Finding the strain along [010] under uniaxial stress that gives Fe7Co (P2/m) the required density

To find the strain along [010] under uniaxial stress that gives Fe7Co (P2/m) a density of 8.590 g/cm³ (within 0.005 g/cm³), we ran a series of PBEsol calculations in VASP 6.6.1. For this question, the choice is limited to -3, -2, -1 and 0 %, since those are the only settings at which runs are possible.

At 0 %, the result is 8.556 g/cm³. At this point the result is too low. It is known that stretching a crystal usually lowers its density. Following that, the next run uses −2 %, and the value there is 8.623 g/cm³. Fitting a straight line to the last two runs gives about −1.0 %. The nearest available setting, −1 %, yields 8.592 g/cm³. This falls inside the tolerance, so no further runs are needed. In total the search took three runs.